The task is to tune the biaxial strain in the (0001) plane for Ga2TeSe (R3m) until its volume per atom is 26.972 Å³, give or take 0.030 Å³. Each run is a PBE+D3(BJ) calculation in VASP 6.6.1. The available settings are -1.5, -1, -0.5 and 0 %. No other values can be run.

We start at −1 %. The result is 26.810 Å³.

The value so far is too low. Since stretching a crystal usually gives it more volume, the next setting is 0 %. It gives 27.163 Å³.

From the last two runs, a linear estimate gives about −0.54 %. The closest setting we can use is −0.5 %. This gives 26.986 Å³.

This meets the target of 26.972 Å³. The search took three runs.